Dependence of the minimum direct gap of AgAuF4 (I4/mcm) on biaxial strain in the (001) plane

A target minimum direct gap of 3.90 eV for AgAuF4 (I4/mcm), within 0.01 eV, is approached by varying the biaxial strain in the (001) plane, with each run computed using PBE0@PBE in GPAW. All calculations were carried out on structures previously relaxed with r2SCAN. Only the settings -2, -1, 0, +1 and +2 % were accessible to the calculations.

An initial run at 0 % yields 3.87 eV. As this value lies below the target and the direction of change is not yet known, a second run is performed at -2 %, giving 3.81 eV.

A linear estimate from the last two runs places the target near +1.0 %, so the closest available setting, +1 %, is used next and yields 3.91 eV. The tolerance is therefore satisfied, and the search was completed after three runs.